# Finding the biaxial strain in the (001) plane that gives AlHO2 (Pmn2_1) the band gap we want

Our goal here is a band gap of 5.15 eV for AlHO2 (Pmn2_1), within 0.05 eV. We vary the biaxial strain in the (001) plane and calculate each setting with PBE+D3(BJ) in GPAW. We can only run calculations at -1.5, 0, +1.5 and +3 %, so those are the settings we have to work with.

The first run, at −1.5 %, gives 6.20 eV. Starting at an end of the range, we get a value that is too high. That leaves one direction to search in. +1.5 % comes next and gives 5.51 eV. We take a linear estimate through the last two runs: about +3.1 %. The nearest available setting, +3 %, gives 5.15 eV. That is within the tolerance, so we stop here after three runs.